Among 10 films that contain silicon, we look for one with a density of states near the Fermi level of 1.0 states/eV per atom, within 0.1 states/eV per atom. The density of states near the Fermi level is calculated for one candidate at a time with r2SCAN in GPAW.

For each of the candidates, the mean nearest-neighbour distance is known from previous calculations:

```
candidate      crystal structure    film  mean nearest-neighbour distance (Å)
HfVSi(100)                P4/nmm   9.1 Å                                 2.57
Hf3Si2(100)               P4/mbm   7.0 Å                                 2.61
FeSi(110)              CsCl type   9.7 Å                                 2.34
WMoSi3Ge(010)               Amm2   9.1 Å                                 2.53
HfReSi(10-10)              P-62m  12.0 Å                                 2.56
MoSiGe(010)                 Fdd2   8.8 Å                                 2.49
Mo2Si3Ge(010)               Amm2   6.8 Å                                 2.56
TiCoSiGe(100)             Pmn2_1   5.7 Å                                 2.38
VWSi2Ge2(110)             P4/mmm   9.1 Å                                 2.54
WMoSi4(100)                 Cmmm   9.0 Å                                 2.53
```

Among films that contain silicon, a larger mean nearest-neighbour distance has mostly gone together with a higher density of states near the Fermi level in earlier results, and the search makes use of this.

First in line is FeSi(110), with a result of 0.4 states/eV per atom. This is too low, so the next candidate should have a larger mean nearest-neighbour distance: HfVSi(100), with 2.57 Å. It gives 0.8 states/eV per atom. The last result lies below the target, which calls for a larger mean nearest-neighbour distance. The candidate Hf3Si2(100), at 2.61 Å, yields 1.0 states/eV per atom. This is close enough to the target of 1.0 states/eV per atom, so this crystal is the one the search was looking for, found after three runs.